The question is which biaxial strain in the (10-10) plane gives ZnTe (P6_422) a minimum direct gap of 0.503 eV, to within 0.005 eV. I answered it with SG4 calculations in VASP 6.6.1. Runs are only available at -3, -2, -1 and 0 %.

First run at 0 %, result 0.523 eV.

The value from the first run, at the edge of the available settings, is too high. That leaves one direction only, and −1 % gives 0.501 eV.

This is within the tolerance, and the search is done.